The strain along [11-20] under uniaxial stress at which MoN (NiAs type) reaches a target Fermi velocity

We sought the strain along [11-20] under uniaxial stress at which the Fermi velocity of MoN (NiAs type) reaches 7.027 ×10⁵ m/s, within 0.020 ×10⁵ m/s, using revTPSS calculations in VASP. Before these calculations, the structures were relaxed with PBEsol, which is a different method. Only the settings 0, +1.5, +3 and +4.5 % can be computed.

A first calculation at 0 % yielded 7.058 ×10⁵ m/s.

Starting at the limit of the range, the first run gave too high a value. The remaining settings all lie on one side of it. Of these, +1.5 % comes next. Its run gives 6.983 ×10⁵ m/s. The search ends without a suitable setting. The neighbouring settings 0 % and +1.5 % bracket the target of 7.027 ×10⁵ m/s. Both results lie outside the tolerance. The nearer result is 7.058 ×10⁵ m/s, obtained at 0 %. Linear interpolation places the target at about +0.6 %.